Which of 12 crystals that contain oxygen has an effective electron mass of 0.22 mₑ, within 0.05 mₑ? This is found by calculations with optB86b-vdW in VASP, one candidate at a time. Before these calculations, the structures had been relaxed with PBE. For each candidate, band gap has already been calculated. The results are given in the table.

```
candidate,structure,band gap (eV)
Ta2O5,C2/m,3.162
Zr2HfO6,P-3m1,3.416
TaSbO4,Cmmm,0.973
SnS2O6,Pa-3,2.056
LaYAl2O6,I-42m,3.695
BaSn2PbO6,I-42m,1.241
SnSiO4,P2_1,2.574
HfGeO4,I4_1md,1.766
AlIn3O6,R3,1.628
KScZr2O6,Pmm2,2.971
HfO2,P2_1/c,3.932
AlInO3,R32,2.356
```

Earlier results for crystals that contain oxygen show that those with a larger band gap mostly have a larger effective electron mass. This is used to guide the choice. The search begins with SnSiO4. It gives 0.58 mₑ. The result is too high. A smaller band gap is therefore sought. SnS2O6 is chosen (2.056 eV), and it gives 0.36 mₑ. From a straight line through the last two results, about 1.726 eV is expected for the band gap. HfGeO4 is nearest among those left, with 1.766 eV. It gives 0.33 mₑ. This is too high. So a crystal with a smaller band gap is taken next: AlIn3O6, with 1.628 eV. It gives 0.20 mₑ. The target of 0.22 mₑ is met by this crystal. The search stops here.